## Finding the number of layers that gives ZrSe2 (CdI2 type) a chosen electron affinity

What number of layers brings the electron affinity of ZrSe2 (CdI2 type) to 5.27 eV? We accept anything within 0.01 eV and find it with PBE+D3(BJ) calculations in GPAW 26.7.0. Keep in mind that runs are possible only at 1, 2, 3 and 4 layers, and at no other setting.

At 4 layers, our first calculation comes out at 5.29 eV. Starting at the edge of the available settings gave a value above what we want. Nothing lies past that edge, so the search can only continue inward, with 3 layers. That run gives 5.27 eV. That falls within the tolerance, so we are done.